Calculations with LDA in CP2K 2026.2 were used to find at which pressure the density of GeSnSb4Te8 (R-3m) came to 6.8 g/cm³, within 0.1 g/cm³. The settings open to the runs were limited to 0, 1.5, 3 and 4.5 GPa.

The search began at 0 GPa, which gave 6.6 g/cm³. The last value was too low. The next setting, 3 GPa, was taken from the side indicated by the fact that pressure raises the density, and the run gave 7.0 g/cm³. A linear estimate from the last two runs put the target at about 1.5 GPa, so the next run was at 1.5 GPa, the closest setting available. It gave 6.8 g/cm³. That value was close enough to 6.8 g/cm³, and the search stopped there, having taken three runs.